Which of 10 crystals of four elements has a volume per atom of 23.807 Å³, within 0.500 Å³? The volume per atom is calculated for one candidate at a time with PBE+D3(BJ)-ATM in the unnamed code. Each candidate is listed below with its mean atomic mass, which is already known.

```
candidate           mean atomic mass (u)
BaSrHf2O6 (P4/mmm)                  67.8
Al2In2AsP3 (Cmm2)                   56.4
Ba2ZrSnO6 (P4/mmm)                  58.1
RbGeIBr2 (P4/mmm)                   89.0
Ba2HfTiO6 (Pmm2)                    59.7
Ga2In2AsP3 (Cmm2)                   67.1
YBiS2O (P4/nmm)                     75.6
AlGaIn2O6 (P-6m2)                   42.2
LaBiS2O (P4/nmm)                    85.6
Ti2RuCN2 (Imm2)                     39.5
```

Earlier results for crystals of four elements show that a higher mean atomic mass mostly goes with a larger volume per atom. This guides the choice of candidates.

1. The search starts with RbGeIBr2. The result is 35.324 Å³.
2. Too high. Ga2In2AsP3 is chosen next for its lower mean atomic mass of 67.1 u. The result is 23.510 Å³.

The crystal meets the target. No further candidates are needed.